For GeTe (R3m), the volume per atom depends on compressive stress along z. Which value gives 27.68 Å³, within 0.10 Å³? r2SCAN calculations in the unnamed plane-wave code decide. For this search, the available settings are -1, 0, 0.5 and 5 GPa. Values in between cannot be calculated.

At 0 GPa, the first run gives 27.99 Å³. The result is too high. One run says nothing about direction. So 0.5 GPa is tried. The result is 27.65 Å³. It meets the tolerance. In total the search took two runs.